Target: a work function of 3.712 eV for TiVCN (P4/mmm), within 0.030 eV. Setting: thickness of a film with (110) faces. Method: r2SCAN in GPAW. The available settings are limited to 4.1, 6.2, 8.3 and 10.4 Å.

The first run, at 8.3 Å, gives 3.596 eV. The result falls short of the target. To see which way to go, a second run at 4.1 Å follows, giving 3.185 eV. Wrong direction. The next run goes to the other side, to 10.4 Å, and gives 3.699 eV. This is close enough to 3.712 eV, and the search ends.